Worked exercise: from a list of 8 films with (100) faces, identify one with a net spin moment per atom of 2.036 μB, give or take 0.070 μB. The calculations use PBE in VASP 6.6.1 and are done one by one. From earlier calculations, the density of states near the Fermi level of each candidate is already known, as listed below.

| candidate | crystal structure | film | DOS within 0.2 eV of the Fermi level (states/eV per atom) |
|---|---|---|---|
| ZrTiCoSi2(100) | I-4m2 | 7.6 Å | 0.74 |
| MnGaGe(100) | P4/nmm | 3.9 Å | 0.63 |
| Fe3Ni2Pt(100) | Cmmm | 7.3 Å | 1.09 |
| CaMnSi(100) | P4/nmm | 5.9 Å | 0.70 |
| Fe2CoNi(100) | I4/mmm | 3.6 Å | 1.30 |
| Al2CoNi(100) | I4/mmm | 10.1 Å | 0.63 |
| GaCoAgO3(100) | Pmn2_1 | 4.0 Å | 0.37 |
| CaCo2P2(100) | I4/mmm | 7.7 Å | 0.54 |

We are guided by earlier results for films with (100) faces: within this group, a higher density of states near the Fermi level mostly goes with a larger net spin moment per atom.

1. We begin with GaCoAgO3(100), and its net spin moment per atom is found to be 0.516 μB.
2. Since the value is too low, we choose Fe3Ni2Pt(100), with a higher density of states near the Fermi level of 1.09 states/eV per atom, and obtain 1.692 μB.
3. Drawing a straight line through the two most recent results, we expect the target near a density of states near the Fermi level of 1.30 states/eV per atom. The closest remaining candidate is Fe2CoNi(100), at 1.30 states/eV per atom, which yields 2.068 μB.

This is the crystal we were looking for, so the search ends here.